The aim here is to find which of 10 crystals that contain magnesium has a band gap of 5.950 eV within 0.100 eV, calculating the band gap with PBE0 in Quantum ESPRESSO for one candidate at a time. Before these calculations, all structures were relaxed with PBEsol. Each candidate's mean atomic mass, available before the search, appears in the table below.

\begin{tabular}{lrr}
\hline
candidate & structure & mean atomic mass (u) \\
\hline
MgS & zinc blende & 28.18 \\
MgCO3 & R-3c & 16.86 \\
MgZn2CdO4 & Amm2 & 41.43 \\
MgS & rock salt & 28.18 \\
Mg3PCl3 & Pm-3m & 30.03 \\
Mg3CdO4 & Amm2 & 31.17 \\
MgZnHgS3 & P3m1 & 64.41 \\
MgBeHgS3 & P3m1 & 55.01 \\
MgO & zinc blende & 20.15 \\
MgCdHgS3 & P3m1 & 72.25 \\
\hline
\end{tabular}

For crystals that contain magnesium, previous results indicate that the band gap is mostly smaller when the mean atomic mass is higher, and the search made use of this.

1. MgS (rock salt) is taken first, and its band gap comes to 4.561 eV.
2. To raise the value, the search moves to a lower mean atomic mass and takes MgCO3 (16.86 u), which gives 7.900 eV.
3. Drawing a straight line through the last two points gives a mean atomic mass of roughly 23.47 u for the target, and the nearest remaining candidate, MgO (20.15 u), yields 5.902 eV.

The value is close enough to 5.950 eV to identify this crystal as the one sought, after three runs.